**Searching crystals of space group Pmm2 for a target effective electron mass**

There are 10 crystals of space group Pmm2 to choose from. We want one with an effective electron mass of 1.0 mₑ, give or take 0.1 mₑ. Each candidate is calculated in turn with PBE in VASP. Earlier calculations give the band gap of each candidate. The table lists them.

```
candidate    band gap (eV)
Al4Sb3P              0.617
ZrHf2SnO8            2.439
Al5GaSb5As           0.628
Hf2SiSnO8            3.407
Mg2CdHgSe4           0.931
LiHf2AlO6            2.244
CsYSO                1.465
Sr2ZrSnO6            2.354
NaLaZr2O6            3.502
CsRbNa4B2O6          3.051
```

A rule of thumb guides the next pick. In earlier results for crystals of space group Pmm2, those with a larger band gap mostly have a larger effective electron mass. The first candidate is CsYSO. Its effective electron mass comes out at 0.5 mₑ. Too low. CsRbNa4B2O6 has a larger band gap, namely 3.051 eV, so it comes next. It gives 0.4 mₑ. This goes the wrong way. CsRbNa4B2O6 did not follow the trend, which shows that the band gap alone does not decide. We continue. To bring the value up, we need a larger band gap. NaLaZr2O6 has 3.502 eV and gives 1.0 mₑ. This is the crystal the search was looking for.